## Finding the biaxial strain in the (001) plane that gives Cs4SnPbSe6 (Cm) its wanted density

For Cs4SnPbSe6 (Cm), we search for the biaxial strain in the (001) plane that brings the density to 4.07 g/cm³, within 0.01 g/cm³. Each run uses PBE in GPAW. Only the settings 0, +1, +2 and +3 % are available for a run, and the search stays within them.

At 0 %, the first calculation yields 4.24 g/cm³. So far the value is too high. We know that stretching a crystal usually lowers its density. This points to +1 % as the next setting, and it yields 4.18 g/cm³. A straight line through the last two runs reaches the target at about +2.8 %. The nearest available setting is +3 %, and it gives 4.07 g/cm³. With this value inside the tolerance, no further run is needed.